## Finding the strain along [001] under uniaxial stress that gives Tl2BiSb (P4/mmm) a target volume per atom

The search looks for the strain along [001] under uniaxial stress that brings the volume per atom of Tl2BiSb (P4/mmm) to 29.242 Å³ within 0.020 Å³, using PBEsol calculations in Quantum ESPRESSO 7.5. Only the settings -2, -1, 0, +1 and +2 % are available for runs.

A first run at 0 % yields 29.044 Å³.

So far the value is too low. Given that stretching a crystal usually gives it more volume, +2 % is run next and produces 29.235 Å³.

With this result inside the tolerance, the search for 29.242 Å³ is complete.